In this section, 12 films that contain copper were searched for one with a work function of 4.2 eV to within 0.1 eV. The runs were made one after another with PBEsol in GPAW 26.7.0.

Earlier calculations had already given the mean nearest-neighbour distance for every candidate. These values are collected below.

```
candidate        crystal structure                     film  mean nearest-neighbour distance (Å)
CuRhO2(11-20)                 R-3m                    7.7 Å                                 1.87
CuAuSn2(10-10)               P-3m1                   11.0 Å                                 2.65
YCuAsP(100)                 P4/nmm                    5.7 Å                                 2.52
In4CuAu(100)                  I422                    6.8 Å                                 2.72
CrCuSe2(11-20)                 R3m                    7.4 Å                                 2.37
In2Cu3(111)                      –  10 Å, In at the surface                                 2.53
AlGaCu(110)           half-Heusler                    8.1 Å                                 2.49
Al3NiCu2(10-10)              P-3m1                    3.6 Å                                 2.44
Al2Cu3(001)                   C2/m                   10.3 Å                                 2.45
Al2CuAu(100)                P2_1/m                   18.6 Å                                 2.51
ZnCu(10-10)                   R-3m                    3.8 Å                                 2.48
GaCuPtAs(11-20)               P3m1                    3.8 Å                                 2.45
```

Previous results had indicated that, among films that contain copper, a larger mean nearest-neighbour distance usually meant a smaller work function, and candidates were chosen with this in view. A first calculation, for Al2CuAu(100), gave a work function of 4.5 eV. As the value was above the target, CuAuSn2(10-10) was calculated next, having a larger mean nearest-neighbour distance, 2.65 Å. It gave 4.4 eV. The result exceeded the target, and a candidate with a larger mean nearest-neighbour distance was chosen, In4CuAu(100) at 2.72 Å. This gave 4.2 eV. This crystal was therefore the one sought, and the search ended after three runs.